## Finding a crystal with a set ionisation energy among films that contain selenium

Among 11 films that contain selenium, the aim was an ionisation energy of 5.4 eV to within 0.1 eV. Each candidate was calculated in turn with PBE in VASP.

The band gap of each candidate was known from earlier calculations:

| candidate | crystal structure | film | band gap (eV) |
|---|---|---|---|
| Sn4PbTe4Se(110) | I4mm | 9.6 Å | 0.51 |
| AlInCu2Se4(11-20) | P-3m1 | 9.9 Å | 0.57 |
| CdHg4Se5(100) | I-4m2 | 8.9 Å | 0.66 |
| Cd2TeSe(11-20) | P3m1 | 6.8 Å | 1.65 |
| Sc2Se3(010) | Pnma | 3.8 Å | 2.12 |
| PbSe(110) | rock salt | 15.4 Å | 0.27 |
| ZrSnSe4(110) | Imma | 5.4 Å | 0.73 |
| NaGaSe2(101) | I4/mcm | 4.9 Å | 1.95 |
| Ag2Se(001) | P2_12_12_1 | 7.7 Å | 0.47 |
| In2Se3(110) | Imm2 | 3.9 Å | 1.69 |
| ZnHgSeS(11-20) | P3m1 | 4.1 Å | 2.04 |

We relied on a trend seen earlier for films that contain selenium, where those with a larger band gap mostly also had a higher ionisation energy.

The search began with Ag2Se(001), at 5.1 eV. The value fell short of the target, so we moved to a larger band gap and took ZrSnSe4(110) (0.73 eV), which gave 5.6 eV. From a straight line through the two latest results, the target lay near a band gap of 0.63 eV. We took CdHg4Se5(100), at 0.66 eV, and obtained 5.4 eV. This crystal was the one sought, which ended the search.